Goal: find the pressure that gives Y2Br3N (Ibam) a minimum direct gap of 3.543 eV, to within 0.004 eV. Method: rSCAN in Quantum ESPRESSO 7.5. Geometry: relaxed with r2SCAN before the calculations shown here. Runs are possible only at 0, 1.5, 3 and 4.5 GPa.

We start at 0 GPa. The result is 3.458 eV. As the first run was made at an end of the range and fell short, there is just one direction left to explore. Trying 3 GPa gives 3.532 eV. Not far enough yet. The next run goes on to 4.5 GPa. It gives 3.545 eV. The result lies within the tolerance, so the search is over.